Selection by minimum direct gap within a set of crystals of space group C2/m

This search covers 10 crystals of space group C2/m. The target is a minimum direct gap of 1.9 eV, within 0.2 eV. HSE06@PBE calculations in GPAW are run for one candidate at a time. Before these calculations, all structures had been relaxed with r2SCAN.

The table below lists the mean atomic mass of each candidate, which is already known.

| candidate | mean atomic mass (u) |
|---|---|
| Mg2Sb2O7 | 36.74 |
| Pb4Te2SeS | 149.38 |
| Mg2P2O7 | 20.23 |
| SiGe4 | 63.72 |
| HfO2 | 70.16 |
| Ge8Te3Se2S3 | 76.12 |
| Y4SiO8 | 39.36 |
| SiSn3O8 | 42.68 |
| Ag2CO3 | 45.96 |
| Mg2As2O7 | 28.22 |

Earlier results for crystals of space group C2/m show that those with a higher mean atomic mass mostly have a smaller minimum direct gap. This trend guides the choice of candidates.

The first candidate is Ge8Te3Se2S3. Its minimum direct gap comes out as 0.5 eV. This is too low. A crystal with a lower mean atomic mass is next: Ag2CO3, with 45.96 u. It gives 2.0 eV. This crystal fulfils the target of 1.9 eV. The search is complete.